The aim was to find the biaxial strain in the (001) plane for which the density of MgAg (CsCl type) equals 5.67 g/cm³ within 0.01 g/cm³. All runs used PBE in CP2K. Calculations are available only at the following settings: -1.5, 0, +1.5 and +3 %.

At 0 %, the calculation gives 5.82 g/cm³. It is known that stretching a crystal usually lowers its density. As the value so far was too high, the search moved to +3 %, where the result was 5.67 g/cm³. The tolerance is thus satisfied, and the search terminates after two runs.